Using VASP 6.6.1 with AM05, several runs were made to find the pressure at which ZnS (P6_3mc) has a mean nearest-neighbour distance of 2.321 Å, allowing a difference of 0.003 Å. Calculations can only be carried out at the following settings: 0, 1.5, 3 and 4.5 GPa.

At 0 GPa, the first calculation gives 2.326 Å. The current result is too high. From physics it is known that pressure usually brings the atoms closer together. Following this, the next run used 1.5 GPa and gave 2.312 Å. The search ends without a match. The results for 0 GPa and 1.5 GPa bracket the target of 2.321 Å, but both are outside the tolerance, and there is no setting between them. The nearest result is 2.326 Å, from 0 GPa. Drawing a straight line between the two results gives an estimate of about 0.5 GPa for the target.